The biaxial strain in the (001) plane is varied until the density of NbCoCu (Imma) comes to 9.21 g/cm³, within 0.01 g/cm³. The runs use PBEsol in the unnamed plane-wave code. The available settings are -1.6, -0.8, 0, +0.8 and +1.6 %, and no others can be run.

The search starts at -1.6 %. The result is 9.49 g/cm³.

The current result is too high, and stretching a crystal usually lowers its density. The search therefore continues with 0 %, which gives 9.35 g/cm³.

Drawing a straight line through the last two results puts the target near +1.60 %. The next run is at +1.6 %, the nearest setting available, and gives 9.21 g/cm³.

This is within the tolerance, and the search ends after three runs.